### Finding a crystal with a chosen minimum direct gap among crystals that contain tin

Aim: a crystal among 14 crystals that contain tin with a minimum direct gap of 3.7 eV, within 0.1 eV. Method: r2SCAN+D3(BJ) in VASP 6.6.1, one candidate at a time. The geometries had been relaxed with r2SCAN before I ran these calculations.

For every candidate I already have the mean atomic mass:

```
candidate         structure  mean atomic mass (u)
ZnSnAsP                Pmm2                 72.50
Sn3N4                 Fd-3m                 58.88
Sn3N4                P6_3/m                 58.88
MgSnO2               P2_1/m                 43.75
CdSnO2               P2_1/m                 65.78
SrSnO3     cubic perovskite                 50.87
MgSnAsP          I2_12_12_1                 62.23
Na4SnO3                  Cc                 32.33
Cd2SnO4                Imma                 58.22
Si2GeSnO8                P3                 31.29
SnO2                 rutile                 50.24
K2SnI6               P4/mnc                106.48
SnO2               I4_1/amd                 50.24
SnSeS                  Imma                 76.58
```

In earlier results for crystals that contain tin, the ones with a higher mean atomic mass have mostly shown a smaller minimum direct gap. This guides which candidate I try next.

1. For the first candidate, ZnSnAsP, the result is 0.4 eV.
2. Since the result falls short of the target, I choose Si2GeSnO8, with a lower mean atomic mass of 31.29 u. It yields 3.7 eV.

This is the crystal sought. The search is complete.